Which of the crystals that contain calcium has the wanted transverse speed of sound

Among 9 crystals that contain calcium, we search for a transverse speed of sound of 3.6 km/s, with a tolerance of 0.1 km/s. The transverse speed of sound is calculated for one candidate after another, with HSE06 in the unnamed code. We already have the mean nearest-neighbour distance for each candidate from earlier calculations. Here they are.

```
candidate           structure  mean nearest-neighbour distance (Å)
Ca6SiGeO2              P4/mmm                                2.549
CaYFe2O5               P4/mmm                                2.091
CaMnF6                  Fm-3m                                1.855
BaCa3Sb2O                I4mm                                2.775
CaSiO3       cubic perovskite                                1.931
Sr4CaO5                  I4/m                                2.491
BaCaLi2Bi2              P-3m1                                3.060
Ca2Ti2O5               P4/mmm                                2.086
BaSrCa2Sb2O              Imm2                                2.799
```

The choice was guided by earlier results for crystals that contain calcium. In that group, those with a larger mean nearest-neighbour distance mostly have a lower transverse speed of sound. The search begins with BaSrCa2Sb2O. Its transverse speed of sound is 2.4 km/s. This is too low. So we pick a crystal with a smaller mean nearest-neighbour distance: Sr4CaO5, with 2.491 Å. It gives 3.6 km/s. This is within the tolerance. So this crystal is the one, found after two runs.